This search concerned the strain along [100] under uniaxial stress needed for Ge3SnPb2 (I-4m2) to reach a volume per atom of 31.72 Å³, within 0.03 Å³. The volume per atom was calculated with PET-MAD-S 1.6, using UPET. Runs were possible at 0, +1.5, +3 and +4.5 % and at no intermediate or further settings.

A first run was made at 0 % and gave 31.18 Å³. At this stage the result was too low. It is known that stretching a crystal usually gives it more volume, so the search moved to +3 %. There the value was 31.54 Å³. A linear estimate from the last two runs put the target at about +4.5 %, so the next run was made at the nearest available setting, +4.5 %. It gave 31.71 Å³. The search was therefore finished, having reached 31.72 Å³ within the tolerance.